Below, 16 crystals of space group R-3 that contain oxygen are examined one at a time until one has a density within 0.20 g/cm³ of 8.36 g/cm³. Each density is calculated with r2SCAN in VASP.

The table below gives the mean atomic mass of every candidate, which is known beforehand.

| candidate | mean atomic mass (u) |
|---|---|
| La2YAlO6 | 49 |
| MgSnB2O6 | 26 |
| BaY2FeO6 | 47 |
| ZnSnO3 | 46 |
| MnGeO3 | 35 |
| Li2SbAsO6 | 31 |
| Sc2MnFeO6 | 30 |
| Ba2BiSbO6 | 70 |
| CrGeO3 | 35 |
| Y3AlO6 | 39 |
| ZnCdC2O6 | 30 |
| BaLa2FeO6 | 57 |
| La2MgWO6 | 58 |
| Ag2WSnO6 | 61 |
| SiGe3O8 | 31 |
| HfWH2O6 | 46 |

Among crystals of space group R-3 that contain oxygen, a higher mean atomic mass has mostly gone with a higher density in earlier results. We use this to pick the next candidate.

Starting with MnGeO3, we obtain 5.58 g/cm³. Since the value falls short of the target, Ag2WSnO6 was taken next because of its higher mean atomic mass of 61 u. The result is 8.46 g/cm³. Ag2WSnO6 gives 8.46 g/cm³ and meets the target. In total we needed two runs.